The biaxial strain in the (001) plane at which the minimum optical phonon frequency of ZrNbCN (P4/mmm) attains 185.8 cm⁻¹, within 1.0 cm⁻¹, was located by means of PET-OMat-S calculations in UPET. Runs are available at 0, +1.2, +2.4 and +3.6 % and at no other settings.

An initial calculation at 0 % returned 193.5 cm⁻¹. An extreme setting was used for the first run, and its value exceeded the target. The remaining candidates therefore all lay to one side of it. Moving to +2.4 % gave 188.5 cm⁻¹. A straight line through the last two points reaches the target at about +3.7 %. The nearest available setting is +3.6 %, which gave 181.6 cm⁻¹. Although the target of 185.8 cm⁻¹ is bracketed by the results for +2.4 % and +3.6 %, two neighbouring settings, neither lies within the tolerance, so the search stops without a match. The closest result is 188.5 cm⁻¹, obtained with +2.4 %. Interpolating linearly, the target would be reached at roughly +2.9 %.

The table below lists all runs described above in the order in which they were carried out.

\begin{tabular}{lr}
\hline
strain (\%) & min. optical phonon at Γ (cm⁻¹) \\
\hline
0 & 193.5 \\
2.4 & 188.5 \\
3.6 & 181.6 \\
\hline
\end{tabular}